Which strain along [010] under uniaxial stress puts the volume per atom of TiAlNi (Amm2) at 14.11 Å³, within 0.01 Å³? Calculations with MEAM in LAMMPS settle it. Runs are only available at 0, +1, +2 and +3 %.

I started at 0 % and got 14.07 Å³.

So far the result is too low. Because stretching a crystal usually gives it more volume, the setting moves to +2 %, which gives 14.16 Å³.

Drawing a straight line through the last two results gives about +0.9 %. At +1 %, the closest setting, the result is 14.11 Å³.

This is within the tolerance, and the search is done.